The share of W replaced by Zr required for a chosen lattice parameter c in WMo2 (CdI2 type)

At which share of W replaced by Zr does the lattice parameter c of WMo2 (CdI2 type) come to 2.7608 Å, to within 0.0010 Å? We answer this question with EAM calculations in LAMMPS 22 Jul 2025. The admissible settings for a run are 0, 11.11, 16.67 and 25 %. No other values can be treated.

Starting at 16.67 %, we obtain 2.7517 Å. Because the value is too low and its dependence on the setting is not yet known, a second run follows at 11.11 %. It gives 2.7472 Å. From a linear estimate based on the last two runs, the target should be reached at about 27.9 %. The run at 25 %, the nearest possible setting, gives 2.7614 Å. The result is within the tolerance, so the target of 2.7608 Å is met and no further runs are needed.